**Selection from crystals that contain cadmium by minimum direct gap**

The search covers 12 crystals that contain cadmium, with the aim of finding a minimum direct gap of 1.8 eV (tolerance 0.1 eV). Candidates were calculated one after another with PBEsol in VASP.

Values of the formation energy from earlier calculations are collected below for all candidates.

```
candidate,formation energy (eV/atom)
HfCdO3 (R-3),-2.61
ZnCd2S3 (Imm2),-0.68
Cd4Pb2SeS5 (P3m1),-0.49
Mg4ZnCdO6 (P-3m1),-2.27
Zn3CdSe2S2 (Cmm2),-0.68
Zn3CdS4 (P-43m),-0.75
GaCd2AgS4 (Pmn2_1),-0.57
Be2CdTe3 (C222),-0.16
ZnCd7Te8 (P3m1),-0.37
Zn5CdTe5Se (P3m1),-0.41
MgCd3Te4 (P-43m),-0.49
NaCdCO3F (P-6m2),-1.71
```

Within crystals that contain cadmium, earlier results link a higher formation energy to a smaller minimum direct gap in most cases. The candidates were chosen on this basis. First, NaCdCO3F was calculated. The result is 2.1 eV. Too high. Moving to a higher formation energy, the next candidate is Zn3CdS4 (-0.75 eV/atom), which yields 1.7 eV. This crystal meets the criterion, and the search stops here.